Selection of a crystal with a prescribed Debye temperature from crystals of space group P31m

The question considered is which of 10 crystals of space group P31m reaches a Debye temperature of 500.38 K, with a tolerance of 20.00 K. The Debye temperature is computed candidate by candidate, with PET-OMat-S+D3(BJ) in UPET 0.3.1.

The candidates and their known mean atomic mass are as follows.

| candidate | mean atomic mass (u) |
|---|---|
| Zn6TeS5 | 56.7 |
| Mg3Si2SnN6 | 27.7 |
| In6As5N | 89.8 |
| Cd6TeS5 | 80.2 |
| AlGa3In2N6 | 45.8 |
| MgCd6Hg5Te6S6 | 110.8 |
| Al2Ga9InN12 | 40.2 |
| Cd6Te5Se | 116.0 |
| B6SbP5 | 28.5 |
| Mg3Zn3Te5Se | 82.2 |

Earlier results for crystals of space group P31m show that those with a higher mean atomic mass mostly have a lower Debye temperature. This guides the choice of the next candidate.

The first candidate is MgCd6Hg5Te6S6, with a Debye temperature of 154.23 K.

Too low, so the search moves to a lower mean atomic mass. Zn6TeS5, with 56.7 u, gives 307.46 K.

Since the result is below target, B6SbP5 is chosen for its lower mean atomic mass of 28.5 u. It gives 860.84 K.

On a straight line through the last two points, the target corresponds to a mean atomic mass of approximately 46.9 u. The nearest remaining crystal, AlGa3In2N6 (45.8 u), gives 540.81 K.

The search ended without a match. Taken together, the results so far and the search rule place the wanted crystal at a mean atomic mass between 45.8 u and 56.7 u, but none of the untried candidates falls in that range. The closest result was that of AlGa3In2N6, at 540.81 K.